Among 9 sheets that contain oxygen, one is sought whose electron affinity equals 3.892 eV, to within 0.100 eV. Candidates are calculated one after another with r2SCAN+D3(BJ), using VASP. The atomic positions and cell shapes were taken from earlier relaxations carried out with PBE+D3(BJ).

Previous calculations have established the band gap of each candidate, and these values are summarized in the table.

```
candidate          form  band gap (eV)
MgZnH4O4       2 layers            3.3
PbO            4 layers            2.2
LaBiS2O        2 layers            0.8
Bi2S2O     single layer            1.2
MgSn2O3        2 layers            1.3
SnPbO2         2 layers            1.9
NdIO       single layer            1.6
Na2SnH6O6  single layer            4.6
SnO            4 layers            0.4
```

The choice of candidates rests on earlier findings for sheets that contain oxygen, according to which their band gaps and electron affinities mostly vary in opposite directions.

1. Starting with MgSn2O3, the calculated electron affinity amounts to 3.757 eV.
2. Since the value falls short of the target, the search turns to a crystal with a smaller band gap, namely Bi2S2O (1.2 eV). The result is 3.961 eV.

With 3.961 eV, Bi2S2O satisfies the target of 3.892 eV, after two runs.